Target: a maximum atomic spin moment of 3.965 μB, within 0.100 μB, among 11 crystals that contain gold. Candidates are computed in turn with LAK in VASP 6.6.1. Before these calculations, the crystal structures had been relaxed with PBE. From earlier calculations, the candidates have the following densities of states near the Fermi level:

| candidate | DOS within 0.2 eV of the Fermi level (states/eV per atom) |
|---|---|
| TiAu (Pmma) | 0.712 |
| CrAuTe2 (P-3m1) | 0.324 |
| CoAg2Au (Pmm2) | 0.750 |
| Ni3Au (Cu3Au type) | 1.168 |
| Mn2NiAuAs2 (R3m) | 0.215 |
| Mn2NiAuSb2 (R3m) | 0.192 |
| NiAu (WC type) | 1.515 |
| FeNiAu2 (P4/mmm) | 0.911 |
| Cs2MnAuCl6 (P-3m1) | 0.450 |
| Mn2NiAuBi2 (R3m) | 0.198 |
| Mn2NiAuPb2 (R3m) | 0.401 |

Among crystals that contain gold, those whose density of states near the Fermi level is higher have mostly shown a smaller maximum atomic spin moment in earlier results. The search uses this as a guide.

First candidate: Mn2NiAuSb2, with a maximum atomic spin moment of 4.240 μB. The result is too high. Next comes Mn2NiAuAs2, whose density of states near the Fermi level is higher (0.215 states/eV per atom). It gives 4.217 μB. To come down, the next choice is CrAuTe2, whose density of states near the Fermi level of 0.324 states/eV per atom is higher. It gives 3.558 μB. Outcome: none. By the search rule and the results so far, the density of states near the Fermi level should lie between 0.215 states/eV per atom and 0.324 states/eV per atom. No remaining candidate has a density of states near the Fermi level in that interval. The nearest value came from Mn2NiAuAs2 (4.217 μB).